For GaAlN2 (P-4m2), the minimum direct gap is to reach 2.91 eV, within 0.01 eV. The biaxial strain in the (001) plane needed for this is found with PBEsol+D3 calculations in SIESTA 5.4.2. These calculations start from structures relaxed with PBEsol. The calculations cover only the settings -2, -1, 0, +1 and +2 %.

Starting at +2 %, the value is 2.82 eV.
Too low a result at the end of the range leaves only one direction open. The first run gave such a result. The next run therefore uses +1 %. It yields 2.86 eV.
By a linear estimate from the last two runs, the target lies at about −0.3 %. The next run is at 0 %, the closest setting. It gives 2.91 eV.
That is within the tolerance, so no further run is needed.